We're looking among 12 crystals that contain niobium for one with a density of 5.8 g/cm³, give or take 0.3 g/cm³. Each candidate is calculated with PBEsol in the unnamed plane-wave code, one after the other. What we already know for every candidate is the mean atomic mass, listed here.

| candidate | structure | mean atomic mass (u) |
|---|---|---|
| Nb2O5 | C2/c | 37.97 |
| TaNbN2 | Cmc2_1 | 75.47 |
| NbVN | P3m1 | 52.62 |
| NbPt8 | I4/mmm | 183.73 |
| BaMg3Nb2Al2O12 | I4mm | 32.10 |
| TaNbSi2 | P-6m2 | 82.51 |
| TaNbC2 | P4/nmm | 74.47 |
| Nb3C2 | P-3m1 | 60.55 |
| K2TaNbO6 | Imm2 | 44.80 |
| NbCuS3 | R3c | 50.53 |
| HfTi3Nb2N6 | P3m1 | 49.33 |
| TaNbAg2O6 | R3 | 58.56 |

We can lean on what is known for crystals that contain niobium. There, those with a higher mean atomic mass have mostly shown a higher density, and this guides the choice. For the first run we take Nb2O5 and get 5.3 g/cm³. Since that's too low, we look for a higher mean atomic mass. For K2TaNbO6 the mean atomic mass is 44.80 u, and the result is 5.8 g/cm³. This is close enough to the target of 5.8 g/cm³, so the search can stop with this crystal.